**Identifying which of the crystals that contain lithium meets a set band gap**

Among 9 crystals that contain lithium, a crystal with a band gap of 3.8 eV, within 0.2 eV, was sought. Candidates were calculated one after another using PBEsol in Quantum ESPRESSO 7.5. The table below gives the known mean atomic mass of each candidate.

```
candidate	structure	mean atomic mass (u)
Li3Ag2	P4/mmm	47.3
Li3VO4	Pnma	17.0
LiLaSb2O7	I-4m2	45.6
LiPO3	R-3c	17.2
LiAuIr2O6	R3	68.4
LiMgPdSb	F-43m	64.9
Li2ScRhO4	P-3m1	28.2
LiTiWO5	Amm2	39.8
Li4BrCl3	Pm-3m	26.8
```

The choice was guided by earlier results for crystals that contain lithium: in most of them, a higher mean atomic mass came with a smaller band gap.

Li3Ag2 was calculated first and gave 0.0 eV. To bring the value up toward the target, Li3VO4 was taken next for its lower mean atomic mass of 17.0 u. The result was 3.9 eV. Its result lay close enough to the target of 3.8 eV, so this was the crystal that was looked for.